Goal: a lattice parameter a of 20.278 Å ± 0.001 Å for Ga3Tl3TeSe5 (Cm), by varying the share of Ga replaced by Al. Calculations: r2SCAN+D3(BJ), VASP 6.6.1. The available settings are 0, 33.3, 66.7 and 100 %, and no others.

First, at 100 %, the result is 20.413 Å. With the extreme setting the value is too high, which leaves settings on one side only. 66.7 % comes next and gives 20.347 Å.

Drawing a straight line through the last two results gives roughly 32 %. The closest setting, 33.3 %, yields 20.281 Å. The trend is right but too small, so 0 % follows and gives 20.278 Å. This matches 20.278 Å within the tolerance. The search ends after four runs.